The candidates are 14 films that contain potassium. The goal is a minimum direct gap of 2.107 eV, within 0.200 eV. Each candidate is calculated separately with PBEsol in the unnamed code.

The following table lists the mean nearest-neighbour distance of each candidate. These values come from earlier calculations.

```
candidate,crystal structure,film,mean nearest-neighbour distance (Å)
KF(001),rock salt,21.2 Å,2.64
KAgTe(100),P4/nmm,11.8 Å,2.96
K2Ge2Pb2O7(10-10),P-3,15.0 Å,1.97
K4ZnP2(11-20),R-3m,8.4 Å,2.74
KNa2Cl3(010),Immm,14.8 Å,2.84
K2HfSb2S6(10-10),P-3,5.9 Å,2.61
K2SeBr2O5(11-20),–,"12 Å, Se at the surface",1.96
Cs3K2AgSb2(11-20),R-3m,9.3 Å,3.20
K2SiF6(110),Fm-3m,5.7 Å,1.92
KSbO3(10-11),R-3,9.1 Å,2.09
KCSN(010),Pbcm,16.4 Å,1.72
KClO3(010),P2_1/m,16.8 Å,1.75
KNaSe(110),half-Heusler,5.2 Å,2.95
KAuS(100),Cmcm,6.3 Å,2.58
```

Among films that contain potassium, a larger mean nearest-neighbour distance mostly goes with a smaller minimum direct gap. The search uses this to choose the next candidate.

The search starts with K2SeBr2O5(11-20). The result is 2.346 eV. Since the value is too high, the next crystal needs a larger mean nearest-neighbour distance. K2Ge2Pb2O7(10-10) has a mean nearest-neighbour distance of 1.97 Å. Its calculated value is 2.529 eV. The result for K2Ge2Pb2O7(10-10) does not follow the rule of thumb. It lies further from the target. Other factors besides the mean nearest-neighbour distance matter. Since the value is too high, the next crystal needs a larger mean nearest-neighbour distance. KSbO3(10-11) has a mean nearest-neighbour distance of 2.09 Å. Its calculated value is 2.517 eV. This result is too high. The next candidate therefore has a larger mean nearest-neighbour distance. It is KAuS(100), with a mean nearest-neighbour distance of 2.58 Å. Its result is 2.043 eV. This crystal meets the tolerance. The search among candidates is complete.